# Search among crystals of space group Imm2 that contain oxygen for a prescribed Young's modulus

From a set of 13 crystals of space group Imm2 that contain oxygen, a crystal with a Young's modulus of 202.32 GPa, within 10.00 GPa, is to be found by successive PBEsol calculations with VASP 6.6.1. The formation energy of each candidate, as known from earlier calculations, is listed in the following table.

| candidate | formation energy (eV/atom) |
|---|---|
| Na2LiN3O6 | −0.96 |
| SiSnC2O8 | −1.61 |
| CsRbO2 | −1.10 |
| Na3PN2O6 | −1.22 |
| SiGe2SnO8 | −1.98 |
| Si2GeSnO8 | −2.20 |
| MgZnAl2Ga2O8 | −2.49 |
| SrSc2TiO6 | −3.31 |
| CsRb5O6 | −1.09 |
| BaSrCa2Sb2O | −1.64 |
| Ta2AlRhO8 | −2.51 |
| BaSc2TiO6 | −3.28 |
| ZnSiO3 | −2.20 |

Among crystals of space group Imm2 that contain oxygen, a lower Young's modulus has mostly been found together with a higher formation energy in earlier work. The selection is guided accordingly.

The search begins with Na2LiN3O6, for which a Young's modulus of 22.47 GPa is calculated.

As the result is too low, Si2GeSnO8 is calculated next, its formation energy of −2.20 eV/atom being lower. It yields 327.09 GPa.

Taking a straight line through the preceding two results, a formation energy near −1.69 eV/atom is predicted. Among the remaining crystals, BaSrCa2Sb2O (−1.64 eV/atom) is nearest and yields 61.69 GPa.

From a straight line through the two most recent results, a formation energy of about −1.94 eV/atom is expected to meet the target. SiGe2SnO8 (−1.98 eV/atom) comes closest among those left and gives 313.02 GPa.

The wanted crystal could not be located among the candidates examined. It is inferred from the results and the governing rule that its formation energy lies between −1.98 eV/atom and −1.64 eV/atom, a range in which no untried candidate is found. Across the four runs performed, the closest value, 313.02 GPa, was computed for SiGe2SnO8.